Task: find the strain along [0001] under uniaxial stress at which Co3Ge2S2 (R-3m) has a density of 6.920 g/cm³ ± 0.007 g/cm³, using PBEsol in GPAW. The available settings are -2.4, -1.2, 0 and +2.4 %, and no others.

The run at +2.4 % comes first and returns 6.850 g/cm³. The value so far is too low. Since stretching a crystal usually lowers its density, the next setting is -1.2 %, which gives 6.956 g/cm³. A straight line through the last two runs reaches the target near 0.0 %. The nearest available setting is 0 %, which gives 6.923 g/cm³. That meets the target 6.920 g/cm³ within the tolerance. Search complete after three runs.